The task is to find which of 8 crystals of space group P6/mmm has a mean nearest-neighbour distance of 2.655 Å, within 0.010 Å. The mean nearest-neighbour distance is calculated for one candidate at a time with MACE-MPA-0 in MACE. The mean atomic mass is already known for every candidate and is listed below.

| candidate | mean atomic mass (u) |
|---|---|
| LaRu3As2 | 98.7 |
| LaYRu6Sn4 | 109.1 |
| CaZrNi6Si4 | 49.7 |
| CoRuSn2 | 99.4 |
| FePb | 131.5 |
| VCo6Si6 | 44.1 |
| ZrNi6Si6 | 47.1 |
| LaZn5 | 77.6 |

Earlier results for crystals of space group P6/mmm show that those with a higher mean atomic mass mostly have a larger mean nearest-neighbour distance. This trend guides the choice of candidates here. The search began with CaZrNi6Si4. Its mean nearest-neighbour distance came out as 2.437 Å. As the value is too low, the search moved to a higher mean atomic mass, choosing LaRu3As2 (98.7 u). The calculation gave 2.635 Å. A linear estimate from the last two results placed the target at a mean atomic mass of about 103.6 u. The nearest candidate left was CoRuSn2 (99.4 u), which gave 2.653 Å. This identifies the crystal in question, and no further candidates were examined.